Goal: find the strain along [001] under uniaxial stress at which La6MgAl (P4/mmm) has a volume per atom of 30.68 Å³ within 0.02 Å³, using PBEsol calculations in the unnamed plane-wave code. At settings other than 0, +1, +2 and +3 %, no runs can be done.

With 0 % as the starting point, the value is 30.33 Å³. Next is +1 %, chosen because stretching a crystal usually gives it more volume and the value so far is too low. It gives 30.45 Å³. Following a straight line through the last two runs leads to about +2.9 %. At +3 %, nearest to that, the result is 30.68 Å³. The target of 30.68 Å³ is met within the tolerance, and the search is complete after three runs.